**Finding the biaxial strain in the (001) plane that gives Ir (fcc) a target electron mean free path at 300 K**

For Ir (fcc), we seek the biaxial strain in the (001) plane at which the electron mean free path at 300 K equals 7.81 nm within 0.20 nm, using PBEsol calculations in the unnamed plane-wave code. For reference, the available settings are -1.5, 0, +1.5 and +3 %, and no others.

A first run is made at 0 %. The result is 9.13 nm. The value is above the target, and a single run cannot tell the direction, so we try -1.5 % next. The result is 9.70 nm. A linear estimate from the last two runs puts the target near +3.5 %. The closest setting that can be used is +3 %, and it gives 7.08 nm. From the last two runs, a linear estimate gives roughly +1.7 %. The next run is at +1.5 %, the nearest available setting, with a result of 8.24 nm. Neither +1.5 % nor +3 % gives a result within the tolerance, although the target of 7.81 nm lies between them and they are neighbours. The closer of the two is +1.5 %, at 8.24 nm. Linear interpolation puts the target at about +2.1 %.